Search over the pressure for a target density of LaScO3 (P-6m2)

Using rev-vdW-DF2 in VASP 6.6.1, we searched for the pressure at which the density of LaScO3 (P-6m2) came to 4.34 g/cm³, within 0.01 g/cm³. Runs were possible only at the settings 0, 1.5, 3 and 6 GPa, so the calculations were limited to these values.

A first run was made at 0 GPa. It gave 4.13 g/cm³. At this point the value was too low. From physics, pressure raises the density. Following this, 1.5 GPa was run next and gave 4.19 g/cm³.

From a straight line through the two most recent runs, the target lay at about 5.2 GPa. The next run was made at 6 GPa, the nearest available setting, and gave 4.34 g/cm³. As this was close enough to 4.34 g/cm³, the search was finished.